# Identifying a crystal among crystals of three elements with a required minimum direct gap

This brief records a search among 15 crystals of three elements for a minimum direct gap of 1.5 eV (tolerance 0.1 eV). Each candidate is calculated in turn with SIESTA at the vdW-DF-C09 level. Prior to these calculations, all structures were relaxed using PBEsol. The table below gives the known mean atomic mass for every candidate.

| candidate | structure | mean atomic mass (u) |
|---|---|---|
| Al8SbAs7 | Pm | 53.88 |
| LuTlTe2 | I4/mcm | 158.64 |
| GaAlN2 | I-42d | 31.18 |
| CuAgS | Cmcm | 67.83 |
| CsPbCl3 | cubic perovskite | 89.29 |
| Sc3In2N5 | I4/mmm | 43.45 |
| Ru4Si3Ge | R3 | 70.15 |
| BaZnO2 | P3_121 | 58.68 |
| KLuTe2 | I4/mcm | 117.32 |
| Si5GeN8 | I-4 | 23.22 |
| KLaS2 | R-3m | 60.53 |
| KAlSe2 | C2/c | 56.01 |
| ZrSi5N8 | I-4 | 24.55 |
| GaInO3 | R-3 | 46.51 |
| CsPbBr3 | cubic perovskite | 115.96 |

Earlier results for crystals of three elements show that those with a higher mean atomic mass mostly have a smaller minimum direct gap. This relation guides the choice of the next candidate. The search starts with GaAlN2, and the result is 3.0 eV. The value lies above the target. Moving to a higher mean atomic mass, the next choice is CsPbCl3 (mean atomic mass: 89.29 u), with the result 1.9 eV. A linear estimate places the target at a mean atomic mass of about 110.42 u. The closest remaining choice, CsPbBr3 with 115.96 u, returns 1.5 eV. This candidate satisfies the target within the tolerance, which completes the search after three runs.